# Tuning the mean nearest-neighbour distance of TiNiSi (half-Heusler) by share of Ni replaced by Pt

We want the share of Ni replaced by Pt that brings the mean nearest-neighbour distance of TiNiSi (half-Heusler) to 2.4374 Å, give or take 0.0070 Å. Calculations with PET-OMat-S, run in UPET 0.3.1, are used to find it. The set-up allows 0, 25, 50, 75 and 100 % only, so any answer has to come from one of these.

Starting at 75 %, the result is 2.4717 Å. The value is above the target. With only one point the direction is unknown, so we try 25 %, which gives 2.4354 Å. Inside the tolerance, so no further runs are needed. Two runs in all.